Using PBE in FLEUR, we search for the biaxial strain in its plane at which the minimum direct gap of SnSe (single layer) comes to 1.13 eV, allowing a deviation of 0.01 eV. The setting must come from the list 0, +0.75, +1.5 and +2.25 %, as these are the only values at which a run is possible.

A first calculation at 0 % returns 0.95 eV. The search begins at one end of the available settings. The result lies below the target, which points the search inward. The run with +0.75 % follows and gives 1.01 eV. Drawing a straight line through the last two results, we expect the target at about +2.25 %. The nearest setting we can use is +2.25 %, which yields 1.13 eV. At +2.25 % the result, 1.13 eV, matches 1.13 eV within the tolerance. This ends the search.